A value of the biaxial strain in the (110) plane is looked for at which the in-plane stress of SiO2 (Fd-3m) lies within 0.500 GPa of -2.755 GPa. The calculations are done in VASP 6.6.1 with PBE. It should be kept in mind that runs are possible at -2, -1, +1 and +2 % and at no other settings.

The first run is made at +2 %, and a value of 4.954 GPa is obtained. So far the result is too high. It is known that more stretching needs more tensile stress. Accordingly, +1 % is tried next, and 2.496 GPa is obtained. If a straight line is drawn through the last two results, the target is reached at about -1.1 %. The run is made at the nearest available setting, -1 %, and gives -2.520 GPa. The result is close enough to the target, -2.755 GPa, and no further runs are needed. In total, three runs were made.

All runs described above are listed in the table below, in the order in which they were made.

```
strain (%),in-plane stress (GPa)
2,4.954
1,2.496
-1,-2.520
```